To find a crystal with a band gap of 1.45 eV, within 0.10 eV, among 8 films that contain vanadium, we calculate the band gap of the candidates one by one, with r2SCAN+rVV10 in the unnamed plane-wave code. Before choosing, we list the mean nearest-neighbour distance of each candidate, which earlier calculations have already provided.

| candidate | crystal structure | film | mean nearest-neighbour distance (Å) |
|---|---|---|---|
| VCoCu(010) | Imm2 | 14.0 Å | 2.44 |
| NbVO5(010) | Cm | 7.4 Å | 1.73 |
| LuVO4(110) | I4_1/amd | 7.5 Å | 1.79 |
| TaVO5(010) | P2_1/m | 9.3 Å | 1.78 |
| YVO4(101) | I4_1/a | 9.1 Å | 1.80 |
| BiVO4(100) | P4/nbm | 8.4 Å | 1.83 |
| V8N(100) | P4_2/mnm | 4.3 Å | 2.15 |
| MgVO3(010) | Cmcm | 20.3 Å | 1.82 |

We are guided by earlier results for films that contain vanadium, in which those with a larger mean nearest-neighbour distance mostly show a smaller band gap.

We start with NbVO5(010), which gives 2.31 eV. We are above the target, so we move to a larger mean nearest-neighbour distance and take MgVO3(010) (1.82 Å). The result is 1.46 eV. That matches the target of 1.45 eV, so this crystal is the one sought.